Using GPAW with PBEsol, we search for the biaxial strain in the (100) plane at which the volume per atom of HfTi2NbSi4 (Pmmm) equals 15.15 Å³ within 0.02 Å³. Calculations are possible at -0.75, 0, +0.75 and +1.5 %, but not at any setting in between.

Starting at 0 %, we obtain 15.28 Å³. At this stage the value is too high. We know that stretching a crystal usually gives it more volume, so we move to −0.75 % and obtain 15.16 Å³. As this falls within the tolerance, we stop the search, having made two runs in total.